We have 10 crystals of four elements and want one with a maximum zone-centre phonon frequency without LO shift of 770.15 cm⁻¹, give or take 100.00 cm⁻¹. The maximum zone-centre phonon frequency without LO shift is calculated with rVV10, using the unnamed plane-wave code, for one crystal at a time.

For each candidate, the volume per atom is known from previous calculations. We list these values first.

```
candidate,structure,volume per atom (Å³)
AlB2AsN2,Cm,14.501
Bi5SbTe7Se2,P3m1,34.325
GaAgSeS,P-6m2,25.375
SnBiSbS4,R3m,25.889
La2SeCl2F2,R-3m,22.870
H4CSN2,Pnma,10.548
Mo4Te3Se3S2,P3m1,22.389
ZrTiSe2S2,P3m1,22.877
GeBiSbS4,R3m,24.639
PH13C16O2,P-1,9.427
```

Earlier results for crystals of four elements suggest a trend: a larger volume per atom usually comes with a lower maximum zone-centre phonon frequency without LO shift. The choice of candidates follows this trend. We start with ZrTiSe2S2. Its maximum zone-centre phonon frequency without LO shift is 320.87 cm⁻¹. We fell short, so next comes Mo4Te3Se3S2, whose volume per atom of 22.389 Å³ is smaller. Its result is 391.35 cm⁻¹. That is too low, so we turn to a crystal with a smaller volume per atom: H4CSN2, with 10.548 Å³. It gives 3431.15 cm⁻¹. Too high. We therefore choose AlB2AsN2, with a larger volume per atom of 14.501 Å³, and obtain 1184.18 cm⁻¹. After four runs, the search ends without a match. The results so far, together with the rule that guided the search, place the wanted crystal at a volume per atom between 14.501 Å³ and 22.389 Å³, but none of the untried candidates falls in that range. The closest result was that of Mo4Te3Se3S2, at 391.35 cm⁻¹.